## A search among crystals that contain sulfur for a given mean nearest-neighbour distance

This page tracks a search through 15 crystals that contain sulfur for a mean nearest-neighbour distance of 2.615 Å within 0.010 Å, with each candidate calculated separately in VASP at the PBE+D3(BJ) level. Each candidate's mean atomic mass is known in advance, as shown in the following table.

\begin{tabular}{lrr}
\hline
candidate & structure & mean atomic mass (u) \\
\hline
MoSnSe2S2 & Cm & 72.8 \\
Zn2CdHgS4 & P3m1 & 71.5 \\
Sb2S & P4/nmm & 91.9 \\
ReWTe3S & P3m1 & 130.8 \\
TiS3 & P2\_1/m & 36.0 \\
TaW2SnSe3S5 & P3m1 & 88.7 \\
Hf3SeS5 & P3m1 & 86.1 \\
MoSeS & P-3m1 & 69.0 \\
Mo4Te4Se3S & P3m1 & 96.9 \\
Hf4Te3S5 & Pm & 104.8 \\
Nb4Se5S3 & P3m1 & 71.9 \\
HfVS4 & P2/c & 59.6 \\
Al2SeS & R3m & 41.2 \\
GaCuSb2S5 & P3m1 & 59.7 \\
Al2S3 & P-3m1 & 30.0 \\
\hline
\end{tabular}

For crystals that contain sulfur, earlier results suggest that the mean atomic mass and the mean nearest-neighbour distance mostly rise together, so those with a higher mean atomic mass tend to have a larger mean nearest-neighbour distance. This guides the choice.

1. For TaW2SnSe3S5, the first candidate, the calculation yields 2.505 Å.
2. Below target. The next choice is Hf4Te3S5, with a higher mean atomic mass of 104.8 u. Its result is 2.611 Å.

This is the crystal we were looking for, so the search ends here, after two runs.